Setting the density of Co10B4TeC (I422) by varying the biaxial strain in the (001) plane

We search for the biaxial strain in the (001) plane at which the density of Co10B4TeC (I422) equals 8.653 g/cm³ within 0.020 g/cm³, using MACE-MPA-0 in MACE. Runs can only be done at -3, -2, -1 and 0 %. Nothing in between is available.

At 0 %, the first calculation yields 8.622 g/cm³. We know that stretching a crystal usually lowers its density. With the value so far too low, the next setting to try is -2 %. It gives 8.791 g/cm³.

Between -2 % and 0 % the value crosses the target, so -1 % is tried next, giving 8.710 g/cm³. The target lies between the results for -1 % and 0 %, two neighbouring settings, but neither result is within the tolerance. The closest is 0 %, with 8.622 g/cm³. A straight line between the two results reaches 8.653 g/cm³ at about -0.4 %.